## Matching a required effective hole mass within crystals that contain aluminium

This memo covers a search through 10 crystals that contain aluminium for an effective hole mass of 0.72 mₑ, with a tolerance of 0.04 mₑ. I run vdW-DF-cx calculations in SIESTA 5.4.2 on one candidate at a time.

The table below lists the band gap of each candidate from earlier calculations.

```json
[
  {"candidate": "LaAl2BiO6", "structure": "P4/nbm", "band gap (eV)": 2.82},
  {"candidate": "InAlSb2", "structure": "P-4m2", "band gap (eV)": 0.43},
  {"candidate": "GaAlSb2", "structure": "Cm", "band gap (eV)": 0.37},
  {"candidate": "Li3Al2GaO6", "structure": "C2/m", "band gap (eV)": 4.91},
  {"candidate": "Al2SbAs", "structure": "P-4m2", "band gap (eV)": 0.76},
  {"candidate": "LiTiAlPd", "structure": "F-43m", "band gap (eV)": 0.78},
  {"candidate": "GaAlSb2", "structure": "P-4m2", "band gap (eV)": 0.47},
  {"candidate": "GaAlN2", "structure": "P3m1", "band gap (eV)": 2.79},
  {"candidate": "GaAlP2", "structure": "Cm", "band gap (eV)": 1.59},
  {"candidate": "Al8Sb3As5", "structure": "Cm", "band gap (eV)": 0.82}
]
```

I picked the candidate using earlier results for crystals that contain aluminium, where the effective hole mass is mostly larger when the band gap is larger. The first calculation, for GaAlSb2 (P-4m2), gives an effective hole mass of 0.08 mₑ. Since the result is below the target, I picked a crystal with a larger band gap: GaAlN2, at 2.79 eV. It gives 0.63 mₑ. Linear estimate from the last two results: a band gap of about 3.17 eV. Nearest remaining candidate: LaAl2BiO6, with 2.82 eV. Result: 1.05 mₑ. I stopped the search at this point. According to the results so far and the rule that guided the selection, a suitable crystal would need a band gap between 2.79 eV and 2.82 eV. No remaining candidate on my list meets that condition. The nearest I reached was 0.63 mₑ, for GaAlN2, over three runs in total.